### Determination of the pressure at which LiCoO2 (R-3m) attains a specified elastic constant C44

Which pressure gives LiCoO2 (R-3m) an elastic constant C44 of 73.87 GPa, to a tolerance of 2.00 GPa? Runs with PBEsol in Quantum ESPRESSO 7.5 settle the question. Only the settings 0, 5, 10 and 15 GPa may be used for the runs.

The initial run is made at 0 GPa and gives 60.98 GPa. The search began at the end of the range. That first value was too low. So the remaining settings all lie on one side. Next comes 10 GPa, which gives 88.01 GPa. Linear estimation from the last two runs suggests 4.8 GPa. Taking the nearest available setting, 5 GPa, one obtains 74.35 GPa. The result meets the target within the tolerance, and the search stops here, after three runs.

The complete sequence of runs is tabulated below.

```
pressure (GPa)  C44 (GPa)
0                   60.98
10                  88.01
5                   74.35
```